The aim of this part of the work was to locate the biaxial strain in the (0001) plane for which the mean nearest-neighbour distance of Sb (R-3m) equals 2.9803 Å within a tolerance of 0.0020 Å. The calculations were carried out with SCAN in VASP 6.6.1. Since runs are possible only at -2, -1, 0, +1 and +2 %, the answer is restricted to these values.

The search started from 0 %, which gives a value of 2.9520 Å. It is known that stretching a crystal usually moves its atoms apart. As the current result was too low, this pointed to +1 % as the next setting, and the run there gave 2.9656 Å. Drawing a straight line through the last two points suggests that the target is reached at roughly +2.1 %. At the nearest available setting, +2 %, the calculation yields 2.9797 Å. This is close enough to the target of 2.9803 Å to fall within the tolerance, which ended the search.